Target band gap: 1.1 eV, within 0.1 eV. Candidates: 11 crystals that contain germanium. Calculated one by one, AM05, VASP. Crystal structures: relaxed with PBE first. The values here were calculated on those. Mean atomic mass for all candidates, known beforehand:

```json
[
  {"candidate": "ZrTiGe2 (Amm2)", "mean atomic mass (u)": 71},
  {"candidate": "ZrSi3Ge2N8 (C2/m)", "mean atomic mass (u)": 31},
  {"candidate": "HfSi5Ge2C4 (Pmm2)", "mean atomic mass (u)": 43},
  {"candidate": "SiGeO4 (P2_1/c)", "mean atomic mass (u)": 27},
  {"candidate": "Ge4Sn3Pb (Amm2)", "mean atomic mass (u)": 107},
  {"candidate": "Ge2BiSbTe5 (Cm)", "mean atomic mass (u)": 124},
  {"candidate": "Ge11Pb (P3m1)", "mean atomic mass (u)": 84},
  {"candidate": "Zr2SiGeO8 (I-4)", "mean atomic mass (u)": 34},
  {"candidate": "GeTe (R3m)", "mean atomic mass (u)": 100},
  {"candidate": "CoPt5Si5Ge (Pm)", "mean atomic mass (u)": 104},
  {"candidate": "Ge2Sn3O10 (Cmmm)", "mean atomic mass (u)": 44}
]
```

We pick using a trend seen before in crystals that contain germanium. Those with a higher mean atomic mass mostly have a smaller band gap. The trend is not assumed beyond crystals that contain germanium.

First candidate: Ge11Pb. Band gap: 0.0 eV. Too low a result points to a lower mean atomic mass, and Ge2Sn3O10, at 44 u, is calculated next, yielding 0.7 eV. Under target, so lower mean atomic mass next. Candidate ZrSi3Ge2N8, mean atomic mass 31 u. Result: 1.1 eV. This is the crystal we were looking for. The search ends.